Our goal here: a minimum direct gap of 3.022 eV for NaLiTa2O6 (R32), within 0.010 eV, by choosing the right strain along [1-100] under uniaxial stress. All runs are done with PBE in the unnamed plane-wave code. You can pick from 0, +1.5, +3 and +4.5 %, and no other settings are possible for the runs.

The first setting is 0 %, which gives 3.065 eV. The first run, at the outermost setting, gave a value that is too high. With that, the search can only move in one direction. Next comes +3 %, with a result of 2.968 eV.

The linear estimate from the last two runs is about +1.3 %. At +1.5 %, the nearest available setting, we get 3.022 eV. This value is close enough to the target, and we stop after three runs.